The task is to find, among 12 crystals of space group P3m1, one with a shear modulus of 88.32 GPa, within 5.00 GPa. Candidates are calculated one by one with PBEsol in VASP.

We start from known values. Earlier calculations give the following volume per atom for the candidates:

```json
[
  {"candidate": "AlB3P4", "volume per atom (Å³)": 13.429},
  {"candidate": "HfTiCN", "volume per atom (Å³)": 10.770},
  {"candidate": "AlInSbAs", "volume per atom (Å³)": 28.693},
  {"candidate": "ScCuS2", "volume per atom (Å³)": 17.561},
  {"candidate": "Zn3Cd3SeS5", "volume per atom (Å³)": 22.470},
  {"candidate": "CsKSnF6", "volume per atom (Å³)": 17.520},
  {"candidate": "CaMg2BiP", "volume per atom (Å³)": 25.110},
  {"candidate": "Mg3AsP", "volume per atom (Å³)": 20.101},
  {"candidate": "CuAg", "volume per atom (Å³)": 14.204},
  {"candidate": "AlGaB2N4", "volume per atom (Å³)": 8.363},
  {"candidate": "TaWMoN3", "volume per atom (Å³)": 10.239},
  {"candidate": "Ga3P2N", "volume per atom (Å³)": 17.092}
]
```

Earlier data on crystals of space group P3m1 help here. Those with a larger volume per atom tend to have a lower shear modulus. So the volume per atom points to the next candidate.

Start with TaWMoN3. Result: 185.38 GPa. Since the result is too high, the next candidate has a larger volume per atom. This is Zn3Cd3SeS5, with 22.470 Å³. Its result: 22.53 GPa. Linear estimate from the last two results: a volume per atom of about 17.529 Å³. The nearest remaining candidate is CsKSnF6 (17.520 Å³). Result: 9.05 GPa. For CsKSnF6 the value went the wrong way. The rule of thumb failed here. The volume per atom is not the only factor. The search continues. Since the result is too low, the next candidate has a smaller volume per atom. This is HfTiCN, with 10.770 Å³. Its result: 155.48 GPa. From the last two results, a straight line gives a volume per atom of about 13.866 Å³. The candidate CuAg, at 14.204 Å³, is nearest. It gives 40.28 GPa. By a linear estimate the target lies at a volume per atom near 12.772 Å³. Among those left, AlB3P4 is closest (13.429 Å³). Its result: 89.04 GPa. The tolerance is met, so this is the crystal we wanted.